**Searching crystals of space group I4/mmm for a given transverse speed of sound**

Among 12 crystals of space group I4/mmm, the search looks for one with a transverse speed of sound of 2.5 km/s (within 0.1 km/s). Each candidate is calculated separately with PBEsol in the unnamed plane-wave code. Previous calculations provide the volume per atom of each candidate. They are summarised in the table below.

```
candidate,volume per atom (Å³)
ThGeSe,23.3
Zr2HfCN2,12.0
Cs3KI2Cl2,47.2
NbMo2,16.0
Sc2Zn4FeGe2,16.4
Zr2N2O,17.5
Al2Ni5Pt,11.6
Ti3Cu2,14.4
Pt5Rh3,14.5
InCuPd2,14.9
NbAl5Ni2,13.7
AgRu3,14.0
```

Among crystals of space group I4/mmm, earlier results suggest that the transverse speed of sound mostly falls as the volume per atom rises. The search uses this to choose the next candidate.

The first candidate is NbAl5Ni2, and its transverse speed of sound comes out as 4.2 km/s. Too high, so the next choice is ThGeSe, whose volume per atom is larger (23.3 Å³). The result is 2.5 km/s. This is the crystal that was looked for, found after two runs.